Question for this entry: at which pressure does the change in volume per atom of Cs2InAgBr6 (Fm-3m) come to -8.12 % (within 0.40 %)? I answer it with PBEsol runs in VASP. For this, I am restricted to runs at 1.5, 3, 4.5 and 6 GPa.

At 4.5 GPa the result is -10.79 %.

Too low. With a single point I cannot tell the direction, so I tried 1.5 GPa as well and got -4.49 %.

The linear estimate from the last two runs is about 3.2 GPa. I used 3 GPa, the closest setting, and got -7.93 %.

Close enough to -8.12 %. Search done.